The question is which of 12 crystals of three elements has a minimum direct gap of 2.1 eV, within 0.2 eV. The minimum direct gap is calculated for one candidate at a time with PBEsol in the unnamed code.

Here is the formation energy for each candidate, taken from earlier calculations:

\begin{tabular}{lrr}
\hline
candidate & structure & formation energy (eV/atom) \\
\hline
CsCN & Amm2 & -0.219 \\
MgSiO3 & R3c & -2.725 \\
Hf3SnO8 & Immm & -3.050 \\
HfSiO4 & Pmn2\_1 & -2.987 \\
Sr3V2O8 & R-3m & -2.934 \\
GaCuS2 & I-42d & -0.624 \\
Y3AlN4 & P3m1 & -1.432 \\
Ga3InN4 & Cm & -0.390 \\
AlIn3N4 & R-3m & -0.111 \\
Ca2In2O5 & Pmm2 & -2.124 \\
ScInN2 & Pmn2\_1 & -0.842 \\
LiAlO2 & R-3m & -2.794 \\
\hline
\end{tabular}

In crystals of three elements, the formation energy and minimum direct gap have tended to move in opposite directions in earlier results: a higher formation energy mostly means a smaller minimum direct gap. That guides the search.

First up is MgSiO3, and its minimum direct gap is 5.5 eV.

That is too high, so the next candidate should have a higher formation energy: GaCuS2, with -0.624 eV/atom. It gives 0.8 eV.

The linear estimate from the last two results is a formation energy of roughly -1.205 eV/atom. Y3AlN4, with -1.432 eV/atom, is the closest of those left, and its result is 2.1 eV.

This crystal matches the target within tolerance, which ends the search.